Using VASP 6.6.1 and r2SCAN, we look for the pressure at which the calculated density of Sr2HfTiO6 (P4/mmm) equals 6.564 g/cm³, allowing a deviation of 0.020 g/cm³. For this task, the runs have been set up at 0, 3, 6 and 12 GPa and at no other settings.

At 12 GPa, where we start, the calculation gives 6.758 g/cm³. Our current result is too high, and we know that pressure raises the density. This tells us which side of the range to search, and the next run, with 6 GPa, gives 6.575 g/cm³. This result is within the tolerance, which completes the search.